### Locating a prescribed minimum direct gap within crystals that contain germanium

This search runs through 11 crystals that contain germanium one at a time, calculating the minimum direct gap with PBE in the unnamed plane-wave code, until one gives 1.396 eV within 0.070 eV. Earlier calculations give the formation energy of each candidate:

| candidate | structure | formation energy (eV/atom) |
|---|---|---|
| Si5GeC4 | I-4 | 0.03 |
| ZnCdGe2O4 | Cm | -1.10 |
| Zn4SiGeO8 | I-4 | -1.76 |
| Zn6GeO7 | C2/m | -1.16 |
| ZrGe3Sn2O9 | P-3m1 | -1.41 |
| Si7Ge5 | P3m1 | 0.04 |
| ZrHfSiGeO8 | Cm | -2.68 |
| SrCaGe2O6 | P4/mmm | -2.15 |
| TiGeO4 | P2_1/c | -2.26 |
| Hf5GeN8 | Pm | -1.19 |
| GaAuGeSe4 | I-4 | -0.32 |

The search is guided by earlier results for crystals that contain germanium, in which a higher formation energy mostly came with a smaller minimum direct gap.

The search starts with Si7Ge5, which gives 0.341 eV. The value is too low. The candidate Zn6GeO7 has a lower formation energy, -1.16 eV/atom, and its result is 1.571 eV. Linear estimate from the last two results: a formation energy of about -0.99 eV/atom. The closest remaining candidate is ZnCdGe2O4, at -1.10 eV/atom. Result: 1.438 eV. With this result inside the tolerance, the crystal is identified and the search is complete after three runs.